Using LDA in SIESTA, we look for the number of layers at which GaSe (P-6m2) has an electron affinity of 4.274 eV, give or take 0.010 eV. The crystal structures used here had been relaxed beforehand with PBE+D3(BJ). Calculations are only available at the following settings: 1, 2, 3 and 4 layers.

To begin with, we calculate at 2 layers and get 4.128 eV.

Too low so far. Since one run gives no direction, we add a run at 4 layers and get 4.278 eV.

That is within the tolerance, so the search stops here.